Using the unnamed code and PBEsol, the transverse speed of sound is calculated for candidates from a set of 13 crystals of space group F-43m, one at a time, until a value within 0.040 km/s of 2.330 km/s is found. The volume per atom of each candidate, known from earlier calculations, is listed below.

```
candidate	volume per atom (Å³)
SiGeO4	18.912
MgCr4CdSe8	21.525
TiVIrMo	14.150
SiGe6O8	15.842
Fe2RuSn	13.845
TiNbRhMo	15.321
LiInCo4Se8	18.989
Fe2CoSn	12.767
TiIrWMo	14.973
CdAu5	18.657
HfGeO4	25.258
FeCoRuGe	12.193
LiLuRhSb	17.032
```

For crystals of space group F-43m, earlier results indicate that volume per atom and transverse speed of sound mostly move in opposite directions: a larger volume per atom goes with a lower transverse speed of sound. This relation is used to select candidates.

The first candidate is SiGeO4. Its transverse speed of sound is 4.097 km/s. Above target. Selecting a larger volume per atom: HfGeO4, volume per atom 25.258 Å³, result 2.303 km/s. The search is complete: the crystal sought has been identified after two runs.